**Strain along [100] under uniaxial stress as a handle on the volume per atom of BiSb3Te3Se3 (R3m)**

At which strain along [100] under uniaxial stress does the volume per atom of BiSb3Te3Se3 (R3m) come to 29.139 Å³, within 0.020 Å³? Calculations with PBE+D3(BJ) in VASP 6.6.1 answer this. For this exercise, the available settings are limited to -1.6, -0.8, 0, +0.8 and +1.6 %.

The search begins at +1.6 %, which gives 29.437 Å³. So far the result is too high, and it is known that stretching a crystal usually gives it more volume. The search therefore continues with 0 % and obtains 29.289 Å³. From a linear estimate based on the last two runs, the target lies near -1.62 %. The closest setting we can use is -1.6 %, giving 29.126 Å³. The target of 29.139 Å³ is now met within the tolerance, and the search is complete.